## Selecting from crystals that contain molybdenum by formation energy

Among 13 crystals that contain molybdenum, we look for a formation energy of -0.801 eV/atom within 0.020 eV/atom, computing each candidate with r2SCAN+D3(BJ) in VASP 6.6.1. For each candidate, the volume per atom is known from earlier calculations. The table lists these values.

<table>
<tr><th>candidate</th><th>volume per atom (Å³)</th></tr>
<tr><td>VMo3Te5S3 (Pm)</td><td>22.4</td></tr>
<tr><td>W3MoS8 (P-6m2)</td><td>17.9</td></tr>
<tr><td>WMo3Se8 (Pm)</td><td>21.0</td></tr>
<tr><td>MoS3 (P4/ncc)</td><td>23.5</td></tr>
<tr><td>ReMo3S8 (P-6m2)</td><td>17.8</td></tr>
<tr><td>WMo3Se4S4 (R3m)</td><td>19.1</td></tr>
<tr><td>W2Mo2Se7S (P3m1)</td><td>20.2</td></tr>
<tr><td>ReWMo2S8 (Pmm2)</td><td>17.9</td></tr>
<tr><td>Mo4Te5S3 (Pm)</td><td>23.7</td></tr>
<tr><td>ReMo3S8 (Imm2)</td><td>17.8</td></tr>
<tr><td>Mo4Se7S (R3m)</td><td>20.1</td></tr>
<tr><td>W3MoTeS7 (Cm)</td><td>19.1</td></tr>
<tr><td>MoS2 (P6_3/mmc)</td><td>17.9</td></tr>
</table>

Earlier results for crystals that contain molybdenum show that those with a larger volume per atom mostly have a higher formation energy. This guides the choice of the next candidate.

For MoS2, the first candidate, we obtain a formation energy of -1.055 eV/atom.

Since the result is too low, we go to a larger volume per atom: WMo3Se8, at 21.0 Å³, gives -0.609 eV/atom.

A straight line through the two latest results points to a volume per atom near 19.7 Å³. Of the candidates left, Mo4Se7S (20.1 Å³) fits best. It gives -0.788 eV/atom.

The result lies within the tolerance. We take this crystal as the answer and end the search.